**Finding a crystal with a chosen longitudinal speed of sound among crystals that contain zinc**

Among 11 crystals that contain zinc, we look for a longitudinal speed of sound of 4.22 km/s. Anything within 0.10 km/s will do. The longitudinal speed of sound comes from MACE-MPA-0 calculations in MACE, done for one candidate after another. Earlier calculations give the mean nearest-neighbour distance of each candidate. They are listed below.

| candidate | structure | mean nearest-neighbour distance (Å) |
|---|---|---|
| Zn2NiPt3 | C2/m | 2.6494 |
| Hf2ZnHgO6 | R-3 | 2.0636 |
| Zn2SiO4 | Pbam | 1.8745 |
| MgZn3Si4N8 | P1 | 1.8337 |
| MgZnAl3InO8 | Cm | 1.9269 |
| Zn3Al2SnO8 | Cm | 1.9466 |
| ZnIn2GeO6 | P-6m2 | 1.9849 |
| Zn2GaPN4 | I-4 | 1.8032 |
| Zn3Sb2O8 | C2/c | 1.9170 |
| MgZn2O3 | P6_3mc | 1.9969 |
| Y3Zn2Au | P4/mmm | 3.0982 |

For crystals that contain zinc, past results show a trend. When the mean nearest-neighbour distance is larger, the longitudinal speed of sound is mostly lower. We let this guide the search. We begin with Zn3Al2SnO8. Its calculated longitudinal speed of sound is 6.78 km/s. Too high, so the next pick has a larger mean nearest-neighbour distance. That is Hf2ZnHgO6, at 2.0636 Å, and it comes out at 5.43 km/s. Since the value exceeds the target, the next candidate should have a larger mean nearest-neighbour distance. This is Zn2NiPt3, at 2.6494 Å, which yields 4.24 km/s. This crystal meets the target, 4.22 km/s, and we stop after three runs.